**Finding the pressure that gives Co3Ni5B4 (Amm2) a chosen change in volume per atom**

For Co3Ni5B4 (Amm2), a change in volume per atom of -2.422 % is targeted, with a tolerance of 0.100 %. The pressure is varied, and each setting is calculated with MACE-MPA-0 in MACE. Runs could be carried out at 2, 4, 6 and 8 GPa and at no other setting.

At 2 GPa, the result is -0.816 %. The first run was made at an extreme setting. Its result was too high. This left only the settings on one side as candidates. The next choice was 6 GPa, which gave -2.364 %. The result meets the target of -2.422 % within the tolerance. No further run is needed, and the search ends after two runs.